The density of ScAl2InCd2O8 (Pm) as a function of pressure

For ScAl2InCd2O8 (Pm), we need the pressure at which its density comes to 5.63 g/cm³ within 0.03 g/cm³. We find it with PBE runs in the unnamed code. Runs can only be done at 0, 3, 6 and 12 GPa.

A first run at 0 GPa returns 5.42 g/cm³. It is known that pressure raises the density. As the current value is too low, the search moves to 3 GPa and obtains 5.52 g/cm³.

Linearly, the last two runs point to about 6.3 GPa. Running at 6 GPa, the nearest available, yields 5.63 g/cm³. The target of 5.63 g/cm³ is thus met within the tolerance after three runs.